Adjusting the pressure to reach a wanted volume per atom in MgZnGeSb2 (P-6m2)

We want the pressure at which MgZnGeSb2 (P-6m2) has a volume per atom of 25.779 Å³. A deviation of up to 0.050 Å³ is acceptable. The calculations use r2SCAN in VASP 6.6.1. The allowed settings are 0, 0.5, 1 and 1.5 GPa, and no others.

At 0 GPa, the calculation gives 26.418 Å³.

We have a value that is too high. It is known that pressure lowers the volume per atom. That points the search toward 0.5 GPa. With 0.5 GPa we obtain 26.102 Å³.

A linear estimate from the last two runs gives about 1.01 GPa. The nearest setting we can use is 1 GPa. There the value is 25.799 Å³.

That is close enough to 25.779 Å³. No further run is needed.